We search 9 crystals that contain zinc for a band gap of 1.29 eV, allowing 0.04 eV either way. One candidate at a time, the band gap is calculated with WC in Quantum ESPRESSO 7.5. The structures used here come from an earlier relaxation with PBEsol.

For every candidate, the mean atomic mass is known in advance and listed below.

```
candidate    structure  mean atomic mass (u)
MgZnO2             R3m                 30.42
Ti4Zn3SnO12       Im-3                 34.92
CdZnS2            P3m1                 60.48
Sc3Zn2AlO8        R-3m                 30.04
ZnCd2SeS2         P3m1                 72.22
ZnCdSn2O4       P4/mmm                 59.90
Mg3Zn5O8            Cm                 32.99
Mg2ZnCdO4           Pm                 36.30
MgZn3CdSe5         R3m                 72.77
```

Among crystals that contain zinc, a higher mean atomic mass usually goes with a smaller band gap, according to earlier results. This helps us decide which candidate to try next. Starting with MgZn3CdSe5, we find a band gap of 0.86 eV. That is too low, so next we take a crystal with a lower mean atomic mass: CdZnS2, whose mean atomic mass is 60.48 u. It gives 1.30 eV. This is the crystal we were looking for.